### Biaxial strain in its plane and the mean nearest-neighbour distance of ZrMoS4 (single layer)

The aim of this series of runs is to find the biaxial strain in its plane at which the mean nearest-neighbour distance of ZrMoS4 (single layer) reaches 2.478 Å, within 0.001 Å. Each run is a PBE calculation in SIESTA 5.4.2. The settings available for runs are 0, +0.5, +1 and +2 %, and each run uses exactly one of them.

A first calculation at 0 % returns 2.471 Å.

The value so far was too low, and since stretching a crystal usually moves its atoms apart, the search moved to +1 %, which gave 2.478 Å. This is within the tolerance of the target, so the search ended here after two runs.